Which of 12 crystals that contain indium has a volume per atom of 16.2 Å³, to within 0.7 Å³? To answer this, the volume per atom is calculated with PBE in VASP for one candidate at a time. The table below gives the mean atomic mass of every candidate, which is known in advance.

| candidate | structure | mean atomic mass (u) |
|---|---|---|
| InBS3 | R-3c | 44 |
| In3Sb2As | P6/mmm | 110 |
| InH | R-3m | 58 |
| GaIn3As4 | I-42m | 89 |
| In4H3 | P-43m | 66 |
| Ga5InP6 | Pm | 54 |
| InB2 | R-3m | 45 |
| CaInH | P4/mmm | 52 |
| Cs2In | R-3m | 127 |
| In2PtSe2 | Cmmm | 117 |
| In2SiS | Pmmm | 72 |
| InO3 | Cu3Au type | 41 |

For crystals that contain indium, earlier results suggest that a higher mean atomic mass usually accompanies a larger volume per atom, and the candidates are chosen with this in mind.

The search begins with GaIn3As4, whose volume per atom is calculated to be 28.1 Å³. The result lies above the target. A candidate with a lower mean atomic mass is therefore selected, namely In4H3, at 66 u, and its calculation yields 19.1 Å³. A straight line through the preceding two results meets the target at a mean atomic mass of approximately 59 u. The candidate closest to this is InH, with 58 u, and it yields 15.9 Å³. With this value, the crystal meets the target of 16.2 Å³ and the search is complete after three runs.